We want to know at which strain along [11-20] under uniaxial stress the transverse strain of Cu2AgSb (P3m1) comes to −0.32 %, allowing 0.08 % either way. MACE-MPA-0 calculations in MACE 0.3.16 will tell us. In this exercise, calculations are limited to -1.5, -0.75, +0.75 and +1.5 %.

The calculation at +1.5 % comes out at −0.99 %. We move to +0.75 %, since the value so far is too low and a crystal that is stretched in one direction usually shrinks across it. This run gives −0.36 %. This is within the tolerance, so the search ends here.